# WTeO6 (P4/mmm): choosing the pressure to reach a target volume per atom

Using r2SCAN in VASP, we look for the pressure at which the volume per atom of WTeO6 (P4/mmm) equals 12.85 Å³ to within 0.04 Å³. Only the settings 0, 5, 10 and 15 GPa can be computed, and the search is restricted to these values.

At 0 GPa, the first calculation gives 13.49 Å³. The result so far is too high, and pressure lowers the volume per atom. On that basis the search continues with 5 GPa, which returns 13.22 Å³.

Following a straight line through the last two runs leads to roughly 11.9 GPa. The closest available setting, 10 GPa, yields 12.97 Å³. Still short of the target, though the direction is right. A run at 15 GPa gives 12.75 Å³. Settings 10 GPa and 15 GPa bracket the target of 12.85 Å³, but neither result lies within the tolerance, and there is no available setting between them. The best we can report is 15 GPa, which gave 12.75 Å³. Linear interpolation between the two places the target at about 12.7 GPa.